This memo reports a search among 10 crystals of two elements for one with a density of 4.11 g/cm³, to within 0.20 g/cm³. Candidates are calculated one after another with SevenNet-l3i5 using SevenNet. Known values of mean atomic mass for all candidates are given in the following table.

| candidate | structure | mean atomic mass (u) |
|---|---|---|
| GeO2 | Ima2 | 35 |
| Nb3Ga | Pm-3n | 87 |
| V3Sb | Pm-3n | 69 |
| CeS | rock salt | 86 |
| TiAg | CsCl type | 78 |
| Al3Mo | I4/mmm | 44 |
| Si2Ge | P3m1 | 43 |
| Co2Si | P6_3/mmc | 49 |
| NiCu | P4/mmm | 61 |
| NbAs | rock salt | 84 |

Within crystals of two elements, the mean atomic mass and the density have tended to rise together: those with a higher mean atomic mass mostly have a higher density. This informs the choice.

NbAs was calculated first and gives 7.66 g/cm³.

Too high. Moving to a lower mean atomic mass, the next candidate is Co2Si (49 u), which gives 7.49 g/cm³.

The value is above target. A lower mean atomic mass should help, so GeO2 (mean atomic mass 35 u) was run next and gives 2.88 g/cm³.

Drawing a straight line through the last two points places the target near a mean atomic mass of 39 u. Si2Ge (43 u) is nearest among those left and gives 3.33 g/cm³.

Next, Al3Mo, picked for its higher mean atomic mass of 44 u because the last value was too low. It returns 4.82 g/cm³.

Search status: closed without a match. Based on the results so far and the rule guiding the search, the wanted crystal should have a mean atomic mass between 43 u and 44 u. None of the untried candidates falls in that range. The closest result was that of Al3Mo, at 4.82 g/cm³.